# The biaxial strain in the (11-20) plane at which HfC (R3m) reaches a chosen mean nearest-neighbour distance

The task was to determine the biaxial strain in the (11-20) plane that brings the mean nearest-neighbour distance of HfC (R3m) to 2.1408 Å within 0.0003 Å. I used PBEsol in the unnamed code for this. The calculations can only be carried out at -2.4, -1.2, 0, +1.2 and +2.4 %, so the answer is limited to these settings.

The calculation at 0 %, the first of the series, gave 2.1478 Å. With the result too high, I relied on the fact that stretching a crystal usually moves its atoms apart. That points towards -2.4 %, which gave 2.1401 Å.

With the target between the values at -2.4 % and 0 %, I chose -1.2 % in between. It gave 2.1418 Å. No setting meets the requirement. The target of 2.1408 Å lies between the results for -2.4 % and -1.2 %, which are neighbouring settings, but neither result is within the tolerance. The closer of the two is -2.4 %, with 2.1401 Å. A straight line between the two results reaches 2.1408 Å at about -1.9 %.